Finding the biaxial strain in the (001) plane at which HfTiCN (P4/mmm) has a given maximum zone-centre phonon frequency without LO shift

Exercise: at which biaxial strain in the (001) plane does the maximum zone-centre phonon frequency without LO shift of HfTiCN (P4/mmm) reach 633.8 cm⁻¹, within 1.0 cm⁻¹? We answer this with calculations using PBE in Quantum ESPRESSO 7.5. Calculations are available only at 0, +0.75, +1.5 and +2.25 %.

At 0 %, the first calculation gives 626.2 cm⁻¹. Step 2. The value from the first run is too low. That run used an end setting, so all remaining settings lie on one side of it. We take +1.5 % next. The result is 641.1 cm⁻¹. The last two runs define a straight line. On it, the target lies at roughly +0.77 %. The closest setting we can use is +0.75 %, which gives 633.7 cm⁻¹. This is within the tolerance, so the search ends.